This entry tracks a search for the biaxial strain in the (001) plane that brings the volume per atom of WMo (Cmmm) to 15.7 Å³, within 0.1 Å³, using PET-OMat-S calculations in UPET. Bear in mind that we can only look at -4.5, -3, -1.5 and 0 %, since those are the settings for which runs can be done here.

The first run, at -3 %, gives 15.4 Å³. The value so far is too low. Since stretching a crystal usually gives it more volume, the next setting to try is 0 %, which gives 16.0 Å³.

A straight-line estimate through the last two runs lands at about -1.5 %. Since -1.5 % is the nearest available setting, that was run next, giving 15.7 Å³. This is within the tolerance of the target, so the search stops here after three runs.